To identify which of 11 crystals that contain hafnium has a band gap of 3.171 eV, within 0.100 eV, candidates are calculated singly with PBE in GPAW. The geometries used here had been relaxed with PBEsol.

Known values of mean atomic mass for all candidates are given below.

<table>
<tr><th>candidate</th><th>structure</th><th>mean atomic mass (u)</th></tr>
<tr><td>SrHfAl2O6</td><td>P4/mmm</td><td>41.61</td></tr>
<tr><td>CsHfF3</td><td>cubic perovskite</td><td>73.68</td></tr>
<tr><td>HfSnO4</td><td>P2_1/c</td><td>60.20</td></tr>
<tr><td>HfTiO4</td><td>P2_12_12</td><td>48.39</td></tr>
<tr><td>BaSrZrHfO6</td><td>Pmmm</td><td>59.07</td></tr>
<tr><td>HfVNi4Pd2Ge4</td><td>I4mm</td><td>80.63</td></tr>
<tr><td>ZrHfO4</td><td>I4_1md</td><td>55.62</td></tr>
<tr><td>ZrHfSi2O8</td><td>Imm2</td><td>37.82</td></tr>
<tr><td>Ca2HfPtO6</td><td>C2/m</td><td>54.97</td></tr>
<tr><td>Ba2HfTiO6</td><td>Amm2</td><td>59.70</td></tr>
<tr><td>HfTa2C3</td><td>P-3m1</td><td>96.07</td></tr>
</table>

In earlier results for crystals that contain hafnium, the band gap is mostly smaller when the mean atomic mass is higher. This relation is used to select the next candidate.

The calculation for HfVNi4Pd2Ge4, chosen first, gives a band gap of 0.000 eV. This is below the target, so the next candidate has a lower mean atomic mass: SrHfAl2O6, with a mean atomic mass of 41.61 u. It gives 2.206 eV. Too low. Moving to a lower mean atomic mass, the next candidate is ZrHfSi2O8 (37.82 u), with a result of 3.105 eV. At 3.105 eV, the result for ZrHfSi2O8 meets the target. In total, three runs were made.